Goal: a mean nearest-neighbour distance of 2.1578 Å (tolerance 0.0010 Å) for Cs2TiF6 (P-3m1), by adjusting the biaxial strain in the (0001) plane. Method: WC in SIESTA 5.4.2. My runs are restricted to a fixed set of settings, namely -1.5, -0.75, 0, +0.75 and +1.5 %.

At 0 %, the first result was 2.1530 Å. The value so far is too low. Since stretching a crystal usually moves its atoms apart, I moved to +1.5 %, which gave 2.1640 Å. A straight line through the last two runs reaches the target at about +0.65 %. The nearest available setting is +0.75 %, which gave 2.1584 Å. The result lies within the tolerance of the target, so no further runs are needed.